Here is the search for a maximum gap near the Fermi level of 3.642 eV, within 0.080 eV, among 14 carbon-doped crystals that contain nitrogen. The maximum gap near the Fermi level was calculated for one candidate at a time, with r2SCAN in the unnamed code.

The candidates' distances to the site's neighbours, from calculations done earlier, are set out in this table:

```
candidate   crystal structure                            defect  mean distance to neighbours (Å)
Si3Ge3N8                  P-6         C-doped, cell of 42 atoms                           1.8521
Si2GeN4                  Imma         C-doped, cell of 28 atoms                           1.9430
Sc4InN5                  C2/m         C-doped, cell of 30 atoms                           2.2858
YSc2In2N5                Imm2         C-doped, cell of 30 atoms                           2.3385
GaN               zinc blende         C-doped, cell of 32 atoms                           1.9528
Sn3N4                    P31c         C-doped, cell of 28 atoms                           2.1102
YN                   P6_3/mmc         C-doped, cell of 48 atoms                           2.4324
CdSiN2                 Pna2_1         C-doped, cell of 32 atoms                           1.8400
BN                          –  C-doped, sheet, cell of 32 atoms                           1.5105
MgZnSi2N4                  Pc         C-doped, cell of 32 atoms                           1.8158
Li4HN                  I4_1/a         C-doped, cell of 60 atoms                           2.1366
Sc4AlN5                  I4/m         C-doped, cell of 30 atoms                           2.2026
Si2Ge3SnN8                 Pm         C-doped, cell of 28 atoms                           1.8915
Al2InN3                    Cm         C-doped, cell of 36 atoms                           2.0164
```

Earlier results for carbon-doped crystals that contain nitrogen show that those with a larger distance to the site's neighbours mostly have a smaller maximum gap near the Fermi level, and I used that to guide the choice.

C-doped Si2Ge3SnN8 was calculated first and gave a maximum gap near the Fermi level of 1.297 eV. With the result too low, I turned to C-doped BN, which has a smaller distance to the site's neighbours (1.5105 Å), and obtained 3.587 eV. This crystal fits the target, so no further candidates needed checking.